The goal is a phonon-limited electron mobility at 300 K normal to the strained plane of 1297 cm²/(V s) for SiC (wurtzite), give or take 20 cm²/(V s). The question is what biaxial strain in the (10-10) plane gets there. We use PBEsol calculations in Quantum ESPRESSO to find out. The mobility also draws on other calculations: HSE06 bands from VASP, and GGA electron–phonon couplings from Quantum ESPRESSO. Runs were possible at a fixed set of settings only. These were 0, +1.5, +3 and +4.5 %.

We start at +4.5 %. The result is 302 cm²/(V s).

With +1.5 %, the value is 1248 cm²/(V s). This setting comes next because the first run, at one end of the range, gave a value that was too low. Only one side was left to try.

That step went the right way but not far enough. So we go on to 0 %. It gives 1303 cm²/(V s).

The target is reached, and the search ends after three runs.

An interpolation between the runs puts the exact value of 1297 cm²/(V s) at about +0.16 %.